**GaAl3N4 (Pm): adjusting the biaxial strain in the (010) plane to reach a set band gap**

Suppose we need GaAl3N4 (Pm) with a band gap of 3.11 eV, within 0.03 eV. Which biaxial strain in the (010) plane achieves this? Calculations with PBEsol in VASP will tell. Calculations are available only at the following settings: -2, -1, 0, +1 and +2 %.

A first calculation at 0 % returns 3.50 eV. One run cannot show whether to increase or decrease the setting, and the value is too high. At +2 % we obtain 3.11 eV. We have reached the target of 3.11 eV within the tolerance, so we stop.